## Search for a given density of states near the Fermi level in crystals of space group Imm2 that contain carbon

The search covers 10 crystals of space group Imm2 that contain carbon for a density of states near the Fermi level of 0.33 states/eV per atom, within 0.01 states/eV per atom. Each candidate is run separately with GFN1-xTB in tblite 0.8.0. The mean nearest-neighbour distance of every candidate is known from earlier calculations and listed below.

| candidate | mean nearest-neighbour distance (Å) |
|---|---|
| GeC | 1.85 |
| TaSi4C5 | 1.93 |
| SiGe8C | 2.39 |
| Si3Ge2C | 2.13 |
| Si4GeSnC4 | 2.00 |
| TaSi4Ge4C | 2.29 |
| Si4Ge2PbC3 | 2.07 |
| Si4Ge2SnC3 | 2.06 |
| SiC | 1.82 |
| Si4Ge4SnC | 2.33 |

The choice is guided by earlier results for crystals of space group Imm2 that contain carbon: a larger mean nearest-neighbour distance has mostly come with a lower density of states near the Fermi level.

GeC comes first. Its density of states near the Fermi level is 0.24 states/eV per atom. The result is too low. Next comes SiC, whose mean nearest-neighbour distance is smaller (1.82 Å). It gives 0.33 states/eV per atom. That matches the target of 0.33 states/eV per atom, so this is the crystal sought, found after two runs.